At what biaxial strain in the (100) plane does the in-plane stress of ZrHfSn2Pb4O12 (Amm2) reach -2.747 GPa, to within 0.300 GPa? We answer this with calculations using PET-OMAD-S in UPET. Only the settings -1, -0.5, +0.5 and +1 % are open to calculation, so the search proceeds over this list alone.

The first run, at +0.5 %, gives 1.278 GPa. So far the value is too high. Since more stretching needs more tensile stress, the next setting should lie on the side that corrects this, and we therefore try -1 %, which gives -2.885 GPa. That is close enough to -2.747 GPa to meet the tolerance, and the search is therefore finished.